**Dependence of the mean nearest-neighbour distance of AlInAsP (Pmm2) on the pressure**

Calculations with PBE, performed in VASP, are used to find the pressure at which AlInAsP (Pmm2) has a mean nearest-neighbour distance of 2.470 Å, allowing a deviation of 0.001 Å. Calculations are available only at the settings 0, 0.5, 1 and 2 GPa.

The first run, at 1 GPa, gives 2.463 Å. It is established that pressure usually brings the atoms closer together. Since the value so far is too low, the search moved to 0 GPa, where the calculation gave 2.476 Å.

A linear estimate from the last two results places the target near 0.46 GPa. The closest setting that can be used is 0.5 GPa, and it yields 2.470 Å. Since this value is within the tolerance of the target value, no further runs are needed.